# The minimum direct gap of crystals that contain silicon: a search for a target value

Among 16 crystals that contain silicon, which one has a minimum direct gap of 6.252 eV, within 0.200 eV? To answer this, we calculate the minimum direct gap with rev-vdW-DF2 in CP2K 2026.2, one candidate after another. The structures used here come from an earlier relaxation with PBEsol.

The mean atomic mass requires no new calculation. The table shows it for every candidate.

```
candidate,mean atomic mass (u)
HfSiC2 (P3m1),58
SiO2 (P4_12_12),20
Si3GeO8 (R-3),24
Fe2Si3 (P-4c2),39
SiGe3 (P6_3mc),61
Si5GeN8 (Pm),23
Y2Si2O7 (P2_1/c),31
ZrPtSi (half-Heusler),105
HfNiSi (half-Heusler),88
Si3N4 (I-43d),20
Si2GeN4 (Imma),26
FeSi (P2_13),42
Si9Ge (R3m),33
TiSi2O6 (C2),22
TiSiC2 (P3m1),25
MgSiN2 (R-3m),20
```

Among crystals that contain silicon, a higher mean atomic mass mostly goes with a smaller minimum direct gap. We use this to guide the search. The search starts with Fe2Si3, which gives 0.266 eV. The value is too low. A lower mean atomic mass is called for, so SiO2 comes next (20 u). The result is 6.153 eV. This is the crystal we were looking for.